We want the biaxial strain in the (0001) plane at which the Poisson's ratio of Li2ZrN2 (P-3m1) reaches 0.1603, within 0.0008, and we find it with PBEsol calculations in Quantum ESPRESSO 7.5. The runs are limited to -1.6, -0.8, 0, +0.8 and +1.6 %, and nothing in between.

We begin with 0 %, which gives 0.1677. We're above the target, but with a single run we can't tell which direction helps. So we run at +1.6 % and get 0.1599. That falls inside the tolerance around the target, and we are done after two runs. Interpolating between our runs, exactly 0.1603 lies at about +1.518 %.